For InBO3 (R-3c), which biaxial strain in the (10-10) plane gives a minimum direct gap of 5.26 eV, within 0.02 eV? We answer this with calculations in GPAW 26.7.0, using HSE06@PBE. The geometries were not relaxed with the method used here but beforehand with r2SCAN. Calculations can be run only at the following settings: -4.5, -3, -1.5 and 0 %.

A first calculation at 0 % yields 5.12 eV. With the first run already at an end of the range and its value too low, there was just one direction left to go. Moving that way to −1.5 % gave 5.26 eV. The result falls within the tolerance, so no further runs are needed. In all, two runs were made.